Using VASP 6.6.1 at the LDA level, we searched for the biaxial strain in the (010) plane giving Si3Ge (Imm2) a volume per atom of 20.467 Å³, within 0.030 Å³. Calculations can only be run at the following settings: 0, +0.5, +1 and +1.5 %.

The run at 0 % comes out at 20.311 Å³. The value so far is too low. Since stretching a crystal usually gives it more volume, the next run uses +1 %, which gives 20.651 Å³. From the last two runs, a linear estimate gives roughly +0.46 %. The run at +0.5 %, the closest available, yields 20.480 Å³. Close enough to 20.467 Å³, so the search is complete.